This search looks for a bulk modulus of 72.3 GPa, within 5.0 GPa, among 10 crystals that contain aluminium, calculating one candidate at a time with MACE-MPA-0 in MACE 0.3.16.

From earlier calculations, the candidates have the following formation energies:

```
candidate    structure  formation energy (eV/atom)
Al3B2Sb4As        Imm2                       0.142
AlGa2In3As6         Cm                      −0.298
ZnAlPSe            R3m                      −0.648
AlFeNiRu         F-43m                      −0.305
Mn2AlGaIn2        P4mm                       0.016
Al2Ga6As7N        P3m1                      −0.318
Al3Ga4InO12      P-3m1                      −2.266
YAlInN3           P3m1                      −0.743
V3Al2MoN2         P3m1                      −0.618
AlB3Sb2As2          Pm                       0.266
```

Among crystals that contain aluminium, earlier results link a higher formation energy to a lower bulk modulus in most cases. The search uses this.

1. First calculated is AlGa2In3As6: 56.9 GPa.
2. Below the target. Next is V3Al2MoN2, whose formation energy is lower at −0.618 eV/atom, giving 211.2 GPa.
3. Drawing a straight line through the two latest points gives a formation energy near −0.330 eV/atom, so Al2Ga6As7N (−0.318 eV/atom) is next. It gives 73.2 GPa.

That matches the target of 72.3 GPa, so this is the crystal sought. The search ends after three runs.